This search concerns GaAlP2 (P3m1) and its minimum direct gap. The target is 1.54 eV, with a tolerance of 0.03 eV. The setting to vary is the biaxial strain in the (0001) plane, and the runs use PBEsol in VASP 6.6.1. The only settings that can be computed are -2, -1, 0, +1 and +2 %.

A first calculation at +2 % yields 1.24 eV. The first run was made at a setting at one end of the range, and its value was too low, so only settings on one side remain. The next run therefore uses 0 %, which gives 1.56 eV. This is within the tolerance of the target. The search stops here.